We look for the biaxial strain in the (0001) plane at which Al4Se3S (P3m1) has a band gap of 1.225 eV, within 0.020 eV, using LDA in PySCF 2.15.1. Before these calculations, all structures had been relaxed with PBE+D3(BJ). Runs are possible only at the following settings: -3, -1.5, 0, +1.5 and +3 %.

Our first run is at +1.5 %. It yields 1.014 eV.

The result lies too low. A single run shows no direction, so we add one at −1.5 %, giving 1.230 eV.

This is within the tolerance, so the search ends here.